Picking one of the crystals that contain selenium by its band gap

Among 10 crystals that contain selenium, which one reaches a band gap of 0.4 eV, within 0.1 eV? We calculate the band gap with PBEsol in GPAW 26.7.0, candidate by candidate. These calculations use structures that were relaxed with r2SCAN. Each candidate's mean atomic mass is known in advance, as follows:

| candidate | mean atomic mass (u) |
|---|---|
| Mg5Zn3Se4S4 (Cm) | 47.6 |
| BeAg2SnSe4 (I-4) | 82.4 |
| Zn3Cd5Se4S4 (Cm) | 75.1 |
| Ge6Te3Se2S (C2/m) | 84.0 |
| Mg5Te3Se2 (C2/m) | 66.2 |
| Cd3SeS2 (Imm2) | 80.1 |
| HfTi3Se8 (C2/m) | 79.5 |
| Na3TaSe3S (R3m) | 64.9 |
| Zn4TeSe2S (P-42m) | 72.4 |
| MnSeO4 (Cmcm) | 33.0 |

Earlier results for crystals that contain selenium show a trend. Those with a higher mean atomic mass mostly have a smaller band gap. We use this to guide the choice. We calculate Ge6Te3Se2S first. Its band gap is 0.2 eV. The result is too low. Cd3SeS2 has a lower mean atomic mass, namely 80.1 u. It comes out at 0.7 eV. Linear estimate from the last two results: mean atomic mass about 82.4 u. Closest remaining candidate BeAg2SnSe4 (82.4 u) gives 0.4 eV. This is the crystal we were looking for. Its result matches the target, 0.4 eV.